The aim here is to find the biaxial strain in the (0001) plane at which the volume per atom of Al2SbAs (R3m) reaches 26.37 Å³ within 0.06 Å³, using PBE+D3(BJ) calculations in Quantum ESPRESSO 7.5. Runs are available at -1.5, -0.75, 0, +0.75 and +1.5 % and at no other settings, which means the setting in question can only be one of these.

The search begins at 0 %, where the result is 25.80 Å³. It is known that stretching a crystal usually gives it more volume. With the current value too low, this pointed the search toward +0.75 %, and the run there gave 26.08 Å³. Drawing a straight line through the two most recent points puts the target at roughly +1.53 %, and the run at +1.5 %, the nearest available setting, yields 26.37 Å³. With 26.37 Å³ at +1.5 %, the target of 26.37 Å³ is met, after three runs in total.